At which strain along [001] under uniaxial stress does the band gap of SnO2 (rutile) come to 2.79 eV, within 0.01 eV? I answered this with calculations using HSE06@PBE in GPAW 26.7.0. All calculations used structures that had previously been relaxed with PBEsol. Only -3, -2, -1 and 0 % can be used as settings.

I started at 0 %, which gives 2.72 eV. The value from the first run, taken at an end of the range, was too low. The settings left to try all lie on the same side of it. Of these, -2 % is next, with a result of 2.86 eV. Drawing a straight line through the two most recent results puts the target at roughly -1.0 %. The nearest setting I can use is -1 %. It gives 2.79 eV. With 2.79 eV at -1 %, the target is met after three runs.

The following table gives the complete sequence of runs described above.

```
strain (%)  band gap (eV)
0                    2.72
-2                   2.86
-1                   2.79
```